### Finding the pressure that gives LiO (P6_3/mmc) a target change in volume per atom

This section determines the pressure for which LiO (P6_3/mmc) attains a change in volume per atom of −3.58 %, to within 0.20 %, using BLYP+D3(BJ) calculations in SIESTA. For this question, the available settings are 1.5, 3, 4.5 and 6 GPa. Runs at any setting in between cannot be made.

As a starting point, a run at 4.5 GPa yields −5.12 %. This is too low, and a single run does not show which way the setting should move, so a second run is made at 1.5 GPa. It gives −1.92 %. The last two runs define a straight line that crosses the target at about 3.1 GPa. Of the available settings, 3 GPa is closest, and it yields −3.60 %. This is within the tolerance, and the search ends here after three runs.